Which of 8 zinc-doped crystals gives a maximum gap near the Fermi level of 1.81 eV? We accept results within 0.10 eV. Calculations use r2SCAN in the unnamed code, one candidate at a time.

The distance to the site's neighbours of every candidate is already known from earlier calculations. Here they are.

```
candidate    crystal structure                                                               defect  mean distance to neighbours (Å)
BaMgF4                  Cmc2_1                                           Zn-doped, cell of 24 atoms                            2.038
GaBiTeO6                  P312                                           Zn-doped, cell of 54 atoms                            2.062
Ga2Ag2TeSe3               Fmm2                                           Zn-doped, cell of 32 atoms                            2.505
AlIn3N4                     Pm                                           Zn-doped, cell of 32 atoms                            2.086
Al2Os                   I4/mmm  Zn-doped, −1.6% biaxial strain in the (001) plane, cell of 48 atoms                            2.790
CuAgHgSiSe4                I-4                                           Zn-doped, cell of 32 atoms                            2.549
Sr2TaAlO6                Fm-3m                                           Zn-doped, cell of 40 atoms                            1.985
Li2S              antifluorite                                           Zn-doped, cell of 48 atoms                            2.604
```

Among zinc-doped crystals, a larger distance to the site's neighbours mostly goes with a smaller maximum gap near the Fermi level. This comes from earlier results. It helps us pick the next candidate. For Zn-doped CuAgHgSiSe4, the first candidate, we get 0.29 eV. Since the value is too low, we look for a smaller distance to the site's neighbours. Zn-doped AlIn3N4 has 2.086 Å. It gives 0.73 eV. The result is below the target. The next candidate should have a smaller distance to the site's neighbours. We take Zn-doped Sr2TaAlO6, whose distance to the site's neighbours is 1.985 Å, and get 3.87 eV. From a linear estimate, the target sits at a distance to the site's neighbours of about 2.051 Å. Zn-doped GaBiTeO6 (2.062 Å) is the closest candidate left. We get 2.78 eV. After four runs, the search ends without a match. The results point to a distance to the site's neighbours between 2.062 Å and 2.086 Å for the wanted crystal. No candidate left to try has a distance to the site's neighbours in that window. The nearest value came from Zn-doped GaBiTeO6, with 2.78 eV.